Finding a target bulk modulus among crystals of the Cu3Au type that contain lead

The target is a bulk modulus of 40.19 GPa, with a tolerance of 0.90 GPa. The candidates are 8 crystals of the Cu3Au type that contain lead. The bulk modulus comes from r2SCAN calculations in VASP, one crystal at a time.

Below is the mean nearest-neighbour distance for every candidate. These values were calculated earlier.

| candidate | mean nearest-neighbour distance (Å) |
|---|---|
| Mn3Pb | 2.954 |
| ThPb3 | 3.463 |
| LaPb3 | 3.499 |
| CaPb3 | 3.482 |
| YPb3 | 3.437 |
| Pt3Pb | 2.897 |
| SrPb3 | 3.540 |
| La3Pb | 3.594 |

The choice is guided by earlier results for crystals of the Cu3Au type that contain lead. In these, a larger mean nearest-neighbour distance mostly comes with a lower bulk modulus. LaPb3 is calculated first. It gives 52.41 GPa. The result is above the target. The next candidate should have a larger mean nearest-neighbour distance. SrPb3, at 3.540 Å, gives 39.61 GPa. This crystal is the one sought. The search ends.